The change in volume per atom of aluminium-doped crystals that contain oxygen: a targeted screening

The change in volume per atom of 12 aluminium-doped crystals that contain oxygen is to be calculated with SevenNet-0 in SevenNet 0.13.0, one candidate at a time, until one meets −1.1 % within 0.1 %. The candidates and their distances to the site's neighbours, known from earlier calculations, are listed below.

```
candidate	crystal structure	defect	mean distance to neighbours (Å)
InGaZnO4	R3m	Al-doped, cell of 49 atoms	1.833
LaSc2RuO6	R3	Al-doped, cell of 40 atoms	1.996
Mg2SiO4	spinel	Al-doped, cell of 28 atoms	1.806
Co3O4	Fd-3m	Al-doped, cell of 28 atoms	1.817
SiO2	C2/c	Al-doped, cell of 24 atoms	1.752
MgZn4O5	C2/m	Al-doped, cell of 30 atoms	1.983
Ga3InO6	R3	Al-doped, cell of 40 atoms	1.982
SiGe3O8	C2/m	Al-doped, cell of 36 atoms	1.917
Zn2SiSnO6	R3	Al-doped, cell of 40 atoms	1.990
Fe2SiO4	spinel	Al-doped, cell of 28 atoms	1.801
Si2GeO6	C2	Al-doped, cell of 36 atoms	1.752
ZnO	P4_2/mnm	Al-doped, cell of 32 atoms	1.812
```

Previous results for aluminium-doped crystals that contain oxygen suggest that their change in volume per atom mostly falls as the distance to the site's neighbours rises, being smaller where the distance to the site's neighbours is larger. This relation guided which candidates were tried.

The search starts with Al-doped Si2GeO6, for which the change in volume per atom is 1.8 %. Since the result lies above the target, we turn to a crystal with a larger distance to the site's neighbours, namely Al-doped Ga3InO6 (1.982 Å), which yields −0.9 %. To bring the result down, we choose a crystal with a larger distance to the site's neighbours, Al-doped LaSc2RuO6 at 1.996 Å, which gives −1.1 %. This crystal therefore meets the target of −1.1 %, which completes the search after three runs.